At which pressure does the mean nearest-neighbour distance of AlBN2 (P-6m2) come to 1.6576 Å, within 0.0006 Å? This is determined from rVV10 calculations carried out in the unnamed code. Only the settings 0, 2, 4 and 6 GPa are accessible to the calculations.

The search begins at 0 GPa, where the value is 1.6620 Å. The current value is too high. It is known that pressure usually brings the atoms closer together. The search therefore moves to 2 GPa, which yields 1.6575 Å. With this result inside the tolerance, the search ends.